The aim is to find the pressure for which SrHfCu2Sb4 (P4mm) has a lattice parameter c of 9.84 Å, to within 0.03 Å. Calculations with PW91, carried out in VASP 6.6.1, serve this purpose. For this purpose, computations are limited to the values 0, 2, 4 and 6 GPa.

The search begins at 0 GPa, where the result is 10.20 Å.

The result so far is too high. The relation that pressure usually shortens the lattice parameters determines the side on which the search continues, and the calculation at 2 GPa yields 10.01 Å.

The last two runs, joined by a straight line, indicate the target at roughly 3.8 GPa. The closest setting that can be used is 4 GPa, where the result is 9.84 Å.

The result is therefore close enough to the target of 9.84 Å, and the search ends after three runs.